We look for the thickness of a film with (10-10) faces that brings the surface energy of Si2GeC (P6_3mc) to 0.26 J/m², with a tolerance of 0.03 J/m². The calculations use PBEsol as implemented in GPAW. The choice is restricted to the settings 5.9, 8.8, 11.8 and 14.7 Å, since runs are possible at these values only.

A first calculation at 11.8 Å yields 0.40 J/m².
Since the result is too high and the direction is not yet known, a second run at 5.9 Å is needed. It yields 0.85 J/m².
That moved away from the target, so we turn around and try 14.7 Å, which yields 0.27 J/m².
That is within the tolerance, so the search stops here.

For reference, every run described above is collected in the following table, in the order it was carried out.

```
thickness (Å),surface energy (J/m²)
11.8,0.40
5.9,0.85
14.7,0.27
```